We seek the strain along [010] under uniaxial stress at which W4SeS7 (Pm) has a transverse strain of 0.08 %, to within 0.02 %. The transverse strain is calculated with GFN1-xTB using tblite 0.8.0. Consider only -1, -0.5, +0.5 and +1 %, since runs at any other setting are not possible here.

A first calculation at +1 % gives -0.16 %. The current result is too low. It is known that a crystal that is stretched in one direction usually shrinks across it. The search therefore moves to +0.5 %, which gives -0.08 %. From the last two runs, a linear estimate gives -0.50 %. The run at the nearest setting, -0.5 %, yields 0.07 %. This lies within the tolerance, and the search ends.